## Matching a required volume per atom of HfPbSO2 (P4/mmm) through the pressure

This search looked for the pressure that gave HfPbSO2 (P4/mmm) a volume per atom of 16.74 Å³, within 0.06 Å³. The volume per atom was calculated with PBEsol, using VASP. Calculations could be done only for the settings 0, 2.5, 5, 7.5 and 10 GPa, and no values between or beyond these were available.

A first run was made at 7.5 GPa. It gave 16.16 Å³. At this point the value was too low. From physics, pressure lowers the volume per atom. Following this, 5 GPa was run next and gave 16.42 Å³.

A linear estimate based on the last two runs gave about 1.9 GPa. The run at the nearest available setting, 2.5 GPa, gave 16.72 Å³. As this was close enough to 16.74 Å³, the search was finished.